Finding the biaxial strain in the (0001) plane that gives Zr2Hf2SnS10 (P-3m1) a chosen band gap

The question is: what biaxial strain in the (0001) plane brings the band gap of Zr2Hf2SnS10 (P-3m1) to 0.762 eV, to within 0.004 eV? The calculations use PBE+D3(BJ) in GPAW 26.7.0. For this question, the set of allowed settings is fixed: -0.75, 0, +0.75 and +1.5 %.

Starting at +1.5 %, the calculation gives 0.817 eV.

The result of the first run, made at the edge of the range of settings, was above the target. This leaves settings on one side only. Of these, +0.75 % is run next, with the result 0.794 eV.

The linear estimate from the last two runs is about -0.29 %. At 0 %, the nearest available setting, the result is 0.764 eV.

This result is within the tolerance, and the search ends after three runs.